# Determination of the biaxial strain in the (001) plane that yields a prescribed maximum zone-centre phonon frequency without LO shift in AlCu (P4/mmm)

A sequence of runs with PBEsol in VASP is carried out to identify the biaxial strain in the (001) plane at which the maximum zone-centre phonon frequency without LO shift of AlCu (P4/mmm) equals 251.3 cm⁻¹ within 0.8 cm⁻¹. The settings considered here are restricted to 0, +0.75, +1.5 and +2.25 %.

An initial run is made at 0 % and results in 263.9 cm⁻¹.

The first calculation used the setting at one end of the range and gave a value above the target. The search was accordingly restricted to the remaining side, where +1.5 % yielded 253.4 cm⁻¹.

The change was in the correct direction but insufficient. A run further on, at +2.25 %, yields 249.6 cm⁻¹.

No setting was found that meets the target. The results for +1.5 % and +2.25 %, which are adjacent, enclose 251.3 cm⁻¹, yet both lie outside the tolerance. The nearest value, 249.6 cm⁻¹, is obtained with +2.25 %, and a straight line between the two results reaches the target at roughly +1.91 %.